Tuning the ionisation energy of AlInP2 (Cm) through the thickness of a film with (010) faces

The aim of this part of the work was to locate the thickness of a film with (010) faces for which the ionisation energy of AlInP2 (Cm) equals 5.488 eV within a tolerance of 0.020 eV. The calculations were carried out with PBE+D3(BJ) in CP2K. The geometries underlying these results were relaxed with PBEsol in a preceding step. Since runs are possible only at 4, 6, 8 and 10 Å, the answer is restricted to these values.

We began at 6 Å, where the calculation yields 5.628 eV. This value is too high, and since a single run does not show in which direction to proceed, a second calculation was performed at 4 Å, giving 5.832 eV.

As the last step went in the wrong direction, we turned to the other side and calculated at 8 Å, which gives 5.584 eV. Although the change went the right way, it was too small, and the next calculation was therefore made further on, at 10 Å. It yields 5.496 eV. The result is thus within the tolerance, and the search concluded after four runs in total.